Adjusting biaxial strain in the (001) plane to reach a set phonon-limited electron mobility at 300 K in the strained plane for HfPtSi (half-Heusler)

The biaxial strain in the (001) plane is sought at which HfPtSi (half-Heusler) has a phonon-limited electron mobility at 300 K in the strained plane of 53.75 cm²/(V s) (tolerance 0.50 cm²/(V s)). Runs are done with PBEsol in Quantum ESPRESSO. Mobilities combine HSE06 bands (VASP) with GGA electron–phonon couplings (Quantum ESPRESSO). Calculations are restricted to the settings -1.2, 0, +1.2 and +2.4 %.

Starting at 0 %, the result is 57.38 cm²/(V s).

This is too high, and the direction is not yet known. A second run at -1.2 % gives 53.88 cm²/(V s). The search ends at -1.2 %, where the value is 53.88 cm²/(V s). Two runs were needed.